Here the biaxial strain in its plane is varied until the ionisation energy of Sb2Se3 (single layer) lies within 0.01 eV of 5.23 eV. Every run uses PBEsol and the program VASP 6.6.1. The calculations can be carried out only at the following settings: 0, +1, +2 and +4 %.

Starting at 0 %, the result is 5.17 eV. With the first run made at a limit of the range and its value too low, settings on only one side are left for consideration. +2 % is selected next. The result is 5.23 eV. This lies within the tolerance, so we are finished after two runs.